# Searching crystals that contain indium for a given formation energy

Among 12 crystals that contain indium, I looked for one with a formation energy of -0.72 eV/atom, within 0.09 eV/atom, calculating one at a time with WC in Quantum ESPRESSO.

For each candidate, the volume per atom is known from previous calculations:

| candidate | volume per atom (Å³) |
|---|---|
| AlInSbAs (R3m) | 28.55 |
| LiZnInS2 (I-4m2) | 19.66 |
| Li2InPt (F-43m) | 15.64 |
| In2Cu2Au (P3m1) | 17.49 |
| Ga3InAs4 (P-43m) | 23.96 |
| GaInAsP (Pmm2) | 23.97 |
| Li2InAg (F-43m) | 17.14 |
| Ga2InSbAs2 (P3m1) | 26.52 |
| ScInO3 (R-3) | 12.12 |
| InN (rock salt) | 12.56 |
| Sc2AlInN4 (Cmmm) | 10.87 |
| AlInO3 (R-3) | 10.55 |

To choose, I relied on what earlier results show for crystals that contain indium: where the volume per atom is larger, the formation energy is mostly higher too. Starting with AlInO3, I got a formation energy of -2.32 eV/atom. The value was below the target. Going to a larger volume per atom meant LiZnInS2, at 19.66 Å³, which gave -0.72 eV/atom. That matches the target of -0.72 eV/atom, so the search among the crystals ended here after two runs.